## Search over pressure for a target lattice parameter b in Ge2Sb2Te3S2 (Cm)

Sought here is the pressure at which Ge2Sb2Te3S2 (Cm) attains a lattice parameter b of 5.71 Å, within 0.01 Å, as calculated with r2SCAN in GPAW. At present, runs can be set up at 0, 2, 4 and 6 GPa only.

The search begins at 0 GPa, which gives 5.91 Å. It is known that pressure usually shortens the lattice parameters. As the current value is too high, the next setting is 2 GPa, and it gives 5.83 Å.

Right direction, not far enough. Going further, to 4 GPa, gives 5.75 Å. At 6 GPa, beyond the last setting in the same direction, the result is 5.71 Å. The target of 5.71 Å is met within the tolerance, and no further runs are needed.